## Determination of the pressure at which Ti3Bi4O12 (I4/mmm) attains a prescribed lattice parameter c

The task is to find the pressure at which the lattice parameter c of Ti3Bi4O12 (I4/mmm) reaches 31.618 Å, within 0.050 Å. This is answered by calculations with PBEsol in VASP. A run may be performed at each of the settings 0, 2.5, 5 and 7.5 GPa, but at no other setting.

At 5 GPa, the first calculation yields 31.942 Å. The result so far is too high, and since pressure usually shortens the lattice parameters, the setting 7.5 GPa is the appropriate next step. It gives 31.636 Å. The target is thus met within the tolerance, and the search concludes after two runs.